We look for the crystal among 11 crystals that contain sodium whose minimum direct gap is 0.52 eV, within 0.09 eV, and calculate the minimum direct gap of one candidate at a time with PBE in VASP 6.6.1.

Earlier calculations supply the formation energy for all candidates, and the table below lists them.

```json
[
  {"candidate": "Na2NbSbO6", "structure": "P4/mmm", "formation energy (eV/atom)": -2.0147},
  {"candidate": "NaLiTe", "structure": "P4/nmm", "formation energy (eV/atom)": -1.0044},
  {"candidate": "NaLiTa2O6", "structure": "Pmm2", "formation energy (eV/atom)": -2.6633},
  {"candidate": "NaSb", "structure": "P2_1/c", "formation energy (eV/atom)": -0.3303},
  {"candidate": "K2NaNb3S9", "structure": "P3m1", "formation energy (eV/atom)": -0.9284},
  {"candidate": "KNaH2S2", "structure": "Pm", "formation energy (eV/atom)": -0.7087},
  {"candidate": "NaBiSeS", "structure": "Pmn2_1", "formation energy (eV/atom)": -0.5771},
  {"candidate": "NaScF4", "structure": "R-3m", "formation energy (eV/atom)": -3.5160},
  {"candidate": "Na2Nb2S3O3", "structure": "R3", "formation energy (eV/atom)": -1.5828},
  {"candidate": "RbNaSe", "structure": "half-Heusler", "formation energy (eV/atom)": -0.9698},
  {"candidate": "Na4Au2SbAs", "structure": "Amm2", "formation energy (eV/atom)": -0.4783}
]
```

Earlier results indicate that, within crystals that contain sodium, the minimum direct gap is mostly smaller where the formation energy is higher. This trend guides the selection. The search starts with NaScF4, whose minimum direct gap comes out at 6.12 eV. To bring the result down, the next candidate is NaSb, whose formation energy of -0.3303 eV/atom is higher. It gives 0.58 eV. The result for NaSb, 0.58 eV, meets the target, so the search stops after two runs.